I need the pressure at which K2Se (antifluorite) has a volume per atom of 33.3 Å³, with a tolerance of 0.2 Å³. To find it I ran PBEsol calculations in Quantum ESPRESSO at several settings. For this check, calculations are possible at 0, 1, 2 and 3 GPa only, and I cannot add intermediate settings.

The first run, at 0 GPa, gives 36.6 Å³. Status: the value is too high. From physics, pressure lowers the volume per atom. I therefore ran 1 GPa next, which returned 34.8 Å³. From the last two runs, a linear estimate points to about 1.8 GPa, so I chose 2 GPa as the nearest available setting. It gives 33.4 Å³. This is close enough to the target of 33.3 Å³, and the search ends after three runs.